Among 12 films with (010) faces, we look for one with an electron affinity of 3.021 eV, to within 0.100 eV. Candidates are calculated one after another with PBEsol in GPAW. Table: band gap for each candidate, taken from earlier calculations.

```
candidate        crystal structure                              film  band gap (eV)
Ge2SnC3(010)                  Imm2                  20.0 Å, H-capped           1.44
CaF2(010)                     Pnma                             5.3 Å           6.93
SiGe(010)                       Cm                   3.9 Å, H-capped           1.96
SiGe3H(010)                      –  13 Å, H-capped, H at the surface           0.31
ZnCd2Te2Se(010)               Imm2                             4.4 Å           1.53
Si4GeSn(010)                  Imm2                   8.0 Å, H-capped           0.79
Sc2AlIn3N6(010)               C2/m                             9.6 Å           0.39
MgCd2Te3(010)                 Imm2                             6.9 Å           1.79
RbBSe3(010)                 P2_1/c                            12.3 Å           1.66
CsPbI3(010)                   Pnma                             4.8 Å           3.12
GaCuTeSe(010)                   Cc                             8.2 Å           1.01
BaSr4O5(010)                  Immm                             7.8 Å           2.19
```

The choice of candidate rests on a trend from earlier results for films with (010) faces. Those with a larger band gap mostly show a smaller electron affinity.

For the first candidate, CsPbI3(010), the result is 2.890 eV.

The value falls short of the target. A crystal with a smaller band gap is next, BaSr4O5(010) with 2.19 eV, and it gives 1.186 eV.

The rule of thumb fails for BaSr4O5(010), whose result moved away from the target. The band gap is therefore not the only thing that counts. Since the value is too low, a smaller band gap is looked for. SiGe3H(010) (0.31 eV) is chosen and gives 3.963 eV.

Joining the last two results by a straight line gives a band gap of about 0.95 eV. Among those left, GaCuTeSe(010), at 1.01 eV, is nearest. Its result is 4.023 eV.

For GaCuTeSe(010), the result lies further from the target than before. This shows that the band gap does not determine everything. Since the value is too high, MgCd2Te3(010) is calculated next, its band gap (1.79 eV) being larger. The result is 3.775 eV.

Too high, so we move to a larger band gap. For SiGe(010), with 1.96 eV, the result is 3.018 eV.

That meets the tolerance. The search ends here after six runs.